Finding the right thickness of a film with (001) faces for a chosen density of states near the Fermi level in HfMoSi (Pnma)

At which thickness of a film with (001) faces does the density of states near the Fermi level of HfMoSi (Pnma) reach 0.530 states/eV per atom, within 0.004 states/eV per atom? Calculations with PBEsol in GPAW 26.7.0 can answer this. Runs were possible at a fixed set of settings only. These were 4.1, 8.1, 12.2 and 16.3 Å.

The first run is at 16.3 Å. It gives 0.519 states/eV per atom. The search began at an extreme setting. The result came out too low. Only settings on one side can raise it, so 12.2 Å is next. The new value is 0.530 states/eV per atom. That meets the target of 0.530 states/eV per atom, so the search is over.